# Reaching a target density for Ba2ZrTiO6 (Fm-3m) by varying the biaxial strain in the (001) plane

At which biaxial strain in the (001) plane does the density of Ba2ZrTiO6 (Fm-3m) reach 5.88 g/cm³, within 0.01 g/cm³? We answer this with PET-OMat-S calculations in UPET. Runs can be carried out at 0, +0.5, +1 and +1.5 % but not in between or beyond these settings.

The search begins at 0 %, with a result of 6.00 g/cm³. So far the value is too high. Since stretching a crystal usually lowers its density, the next run moves to the side that this points to, with +1 %, and gives 5.92 g/cm³. A linear estimate from the last two results puts the target near +1.50 %. We therefore run at +1.5 %, the closest available setting, and obtain 5.88 g/cm³. With the result inside the tolerance around the target of 5.88 g/cm³, the search is complete.